**Fe4Co (Fmmm): search over strain along [010] under uniaxial stress for a target uniaxial stress**

I want to find the strain along [010] under uniaxial stress at which the uniaxial stress of Fe4Co (Fmmm) reaches 4.4 GPa, within 0.4 GPa, using MEAM calculations in LAMMPS. My runs have to be done at one of -2, -1, +1 and +2 %.

Starting at −1 %, I get −2.2 GPa.

So far the result is too low. I know that more stretching needs more tensile stress, so the next setting to try was +1 %. It gave 2.2 GPa.

The last two runs, joined by a straight line, point to about +2.0 %. The closest I can take is +2 %, which gives 4.3 GPa.

Close enough to 4.4 GPa. Search done.